Which pressure brings AlGaPN (R3m) to the set volume per atom

Goal: find the pressure at which the volume per atom of AlGaPN (R3m) reaches 15.13 Å³, within 0.05 Å³. Calculations with PBE in VASP answer this. We can run at 0, 2, 4, 6 and 8 GPa, nothing in between.

At 4 GPa the result is 15.37 Å³. Current result too high, and pressure lowers the volume per atom, so the search moves to 8 GPa. Result: 14.88 Å³.

Following a straight line through the last two runs, about 6.0 GPa should hit the target. At 6 GPa, the nearest setting available, the result is 15.11 Å³. Target reached within the tolerance after three runs, so no further runs are needed.

Full run list, in order:

```
pressure (GPa)  volume per atom (Å³)
4                              15.37
8                              14.88
6                              15.11
```